## Selecting one of the crystals that contain copper by its volume per atom

Goal: among 13 crystals that contain copper, find one with a volume per atom of 13.53 Å³ within 0.08 Å³. The volume per atom is computed with MEAM in LAMMPS 22 Jul 2025 for one candidate after another.

I start from the mean atomic mass, which is available for all candidates:

\begin{tabular}{lrr}
\hline
candidate & structure & mean atomic mass (u) \\
\hline
CoCu5 & P2/m & 62.78 \\
CoCu & P4/nmm & 61.24 \\
CoCu4 & C2/m & 62.62 \\
Cu3Pt & C2/m & 96.43 \\
Ni2Cu3 & C2/m & 61.60 \\
CuPt & P4mm & 129.31 \\
CoCu3 & R-3m & 62.39 \\
NiCu6 & C2/m & 62.85 \\
Ni3Cu4 & C2/m & 61.47 \\
CoCu3 & C2/c & 62.39 \\
CuPt & P4/mmm & 129.31 \\
NiCu & P3m1 & 61.12 \\
Ni2Cu3 & I4/mmm & 61.60 \\
\hline
\end{tabular}

My choice follows a trend from earlier results for crystals that contain copper: a higher mean atomic mass mostly means a larger volume per atom.

1. First run: Ni2Cu3 (I4/mmm), giving 11.44 Å³.
2. Below the target, so next comes CuPt (P4mm), whose mean atomic mass is higher at 129.31 u. It gives 13.51 Å³.

That matches the target of 13.53 Å³, and the search ends after two runs.